To locate the biaxial strain in the (0001) plane giving a strain normal to the plane of 0.36 % (within 0.07 %) for K2CdSe2O6 (R-3m), a series of PBE calculations was run in VASP. The grid of settings comprised -1, -0.5, +0.5 and +1 % only.

The first run, at -1 %, gave 0.70 %. The result was too high. It is known that a crystal that is stretched in a plane usually gets thinner across it. The search therefore moved to -0.5 %, and this run gave 0.34 %. This lay close enough to the target of 0.36 %, and the search stopped after two runs.